### Tuning the surface energy of ScGaN2 (P3m1) through the thickness of a film with (11-20) faces

The aim of this part of the work was to locate the thickness of a film with (11-20) faces for which the surface energy of ScGaN2 (P3m1) equals 1.265 J/m² within a tolerance of 0.007 J/m². The calculations were carried out with PBE in Quantum ESPRESSO 7.5. Since runs are possible only at 5.1, 6.8, 8.5 and 10.2 Å, the answer is restricted to these values.

The first calculation, at 6.8 Å, gives 1.298 J/m².

The result lies above the target. Because one run alone does not indicate the direction of change, we carried out a second calculation at 5.1 Å, which yields 1.406 J/m².

The previous step took the value further from the target, and the next calculation was therefore made at 8.5 Å, on the other side. It yields 1.295 J/m².

The last step moved the value in the right direction but not far enough, so we continued to 10.2 Å, which gives 1.270 J/m².

The result is thus within the tolerance, and the search concluded after four runs in total.